For SrHfO3 (I4/mcm), we looked for the biaxial strain in the (001) plane at which the mean nearest-neighbour distance was 2.1685 Å, give or take 0.0010 Å. We ran PET-MAD-S 1.6+D3(BJ) in UPET 0.3.1 at one setting after another. We restricted ourselves to -2.4, -1.6, -0.8 and 0 %, because no calculations could be carried out at any other setting.

The first run, at 0 %, gave 2.1758 Å.

We were too high at this stage. Since stretching a crystal usually moves its atoms apart, we moved to -0.8 %, on the side that should correct this. That run gave 2.1687 Å. That result fell within the tolerance of the target, and we ended the search after two runs.